The target is a lattice parameter a of 2.8187 Å for W3Mo5N8 (P3m1), within 0.0008 Å. The setting to vary is the pressure. Each run uses PBEsol in Quantum ESPRESSO. Runs are possible only at 0, 2, 4 and 6 GPa.

The first run is at 0 GPa. It gives 2.8337 Å. The result is too high. Recall that pressure usually shortens the lattice parameters. We therefore try 4 GPa and get 2.8234 Å. Draw a straight line through the last two results. It meets the target near 5.8 GPa. So the next run is at 6 GPa, which gives 2.8184 Å. That is close enough. The search took three runs.